Problem: find the thickness of a hydrogen-capped film with (110) faces for which the minimum direct gap of GeSn (zinc blende) is 0.887 eV, within 0.060 eV. Method: calculations with r2SCAN, carried out in VASP 6.6.1. These calculations use structures that had already been relaxed with PBEsol. Runs are possible at 4.3, 6.5, 8.6 and 10.8 Å and at no other setting.

A first run is made at 6.5 Å, and it gives 1.544 eV. The value lies above the target, but from one run we cannot tell which way to move. A run at 10.8 Å gives 0.886 eV. No more runs are needed, since this result is within the tolerance of the target.